# Volume per atom of NaFeN (P6_3mc) as a function of biaxial strain in the (10-10) plane

Target: a volume per atom of 12.990 Å³ for NaFeN (P6_3mc), to within 0.020 Å³. Variable: biaxial strain in the (10-10) plane. Calculations: PBE, VASP. Calculations are available only at -1, -0.5, 0, +0.5 and +1 %.

The first run, at 0 %, gives 12.897 Å³.

The result is too low. The next setting, +0.5 %, was taken on the side indicated by the fact that stretching a crystal usually gives it more volume. It gave 12.981 Å³. The deviation from the target 12.990 Å³ is within the tolerance, so the search stops here.